We searched for the biaxial strain in the (10-10) plane that gave ZnCdSn2O6 (R3) a minimum direct gap of 3.936 eV, within 0.008 eV. The calculations used PBE0@PBE in GPAW. A prior relaxation with LDA supplied the crystal structures. We could run the calculations at -1.5, -0.75, 0, +0.75 and +1.5 % and at no other settings.

The search began at 0 %, which gave 3.896 eV.

The value lay below the target. One run could not tell us which way to move. At -0.75 %, we got 3.914 eV.

A straight line through the last two runs reached the target at about -1.67 %. The nearest available setting was -1.5 %. It gave 3.934 eV.

That met the tolerance. The search was over after three runs.

All runs described above are collected here, in the order in which they were done.

```
strain (%)  minimum direct gap (eV)
0                             3.896
-0.75                         3.914
-1.5                          3.934
```